# Finding the pressure that gives MgSnO2 (P4mm) the wanted density

So, for MgSnO2 (P4mm), we're looking for the pressure where the density comes out at 4.5 g/cm³, within 0.1 g/cm³. Each run is an RPBE+D3 calculation in VASP. Here the choice is fixed in advance: a run is possible at 0, 2, 4 and 8 GPa and at no other setting.

Our first run is at 0 GPa, and it returns 4.3 g/cm³. So far the result is too low. We know that pressure raises the density. That points us to 4 GPa, which comes out at 4.7 g/cm³. If the change were linear, the target would be at about 2.0 GPa. Nearest to that is 2 GPa, and the run there gives 4.5 g/cm³. That is within the tolerance, so we stop.